We have 12 crystals that contain silicon. We want one with a minimum direct gap of 0.82 eV, give or take 0.10 eV. Each candidate is calculated in turn with PBE+D3(BJ) in Quantum ESPRESSO 7.5.

The candidates and their known mean atomic mass:

| candidate | structure | mean atomic mass (u) |
|---|---|---|
| MgIn2SiO6 | P-6m2 | 38 |
| SiS2 | P4_2/nmc | 31 |
| SiS2 | CdI2 type | 31 |
| SiPbI6 | C2 | 125 |
| SiSn3S8 | C2/m | 53 |
| SiP | Cmc2_1 | 30 |
| SiO2 | Fd-3m | 20 |
| SiC | P3m1 | 20 |
| SiPbC2 | I-42d | 65 |
| Si3GeO8 | Cmmm | 24 |
| SiGeAs2Cl2 | C2 | 54 |
| ZnSiN2 | R-3m | 30 |

We know something from earlier results. In crystals that contain silicon, the minimum direct gap is mostly smaller when the mean atomic mass is higher. The search uses this.

1. The first candidate is SiS2 (P4_2/nmc). Its minimum direct gap comes out as 1.91 eV.
2. The result is too high. SiSn3S8 has a higher mean atomic mass, namely 53 u. It comes out at 1.22 eV.
3. Drawing a straight line through the last two results gives about 66 u for the mean atomic mass. Of those left, SiPbC2 (65 u) is nearest: 1.48 eV.
4. The result for SiPbC2 moved away from the target, against the rule of thumb. So the mean atomic mass is not all that counts. The search continues. We are above the target. We pick a crystal with a higher mean atomic mass. That is SiPbI6, with 125 u, and it gives 0.82 eV.

The target was 0.82 eV. This crystal meets it, so the search stops here.